The aim here is to find which of 9 crystals that contain sulfur has a maximum zone-centre phonon frequency without LO shift of 270.32 cm⁻¹ within 9.00 cm⁻¹, calculating the maximum zone-centre phonon frequency without LO shift with r2SCAN in VASP 6.6.1 for one candidate at a time.

Known from earlier work, the mean nearest-neighbour distance of each candidate appears in the table below.

| candidate | structure | mean nearest-neighbour distance (Å) |
|---|---|---|
| NiS | NiAs type | 2.36 |
| Be2Cd3Se4S | I-4m2 | 2.44 |
| TiS2 | Fd-3m | 2.43 |
| MgHgS2 | R3m | 2.48 |
| La2SO2 | P-3m1 | 2.54 |
| CdSnS2 | P4/mmm | 2.81 |
| ZrS | WC type | 2.64 |
| Cd5Se2S3 | R3m | 2.57 |
| Ge2SeS | P4/mmm | 2.76 |

Since earlier results for crystals that contain sulfur mostly pair a larger mean nearest-neighbour distance with a lower maximum zone-centre phonon frequency without LO shift, candidates were chosen with this in mind.

The first candidate is La2SO2, whose maximum zone-centre phonon frequency without LO shift comes out as 408.06 cm⁻¹. Since the result lies above the target, the next candidate has a larger mean nearest-neighbour distance. It is Ge2SeS, at 2.76 Å, and it gives 124.94 cm⁻¹. Drawing a straight line through the last two points gives a mean nearest-neighbour distance of roughly 2.65 Å for the target, and the nearest remaining candidate, ZrS (2.64 Å), yields 321.97 cm⁻¹. Taken together, the results so far and the rule guiding the search place the sought crystal at a mean nearest-neighbour distance between 2.64 Å and 2.76 Å. None of the untried candidates falls in that interval, so the search ends here without a match. The nearest result was that of ZrS, at 321.97 cm⁻¹.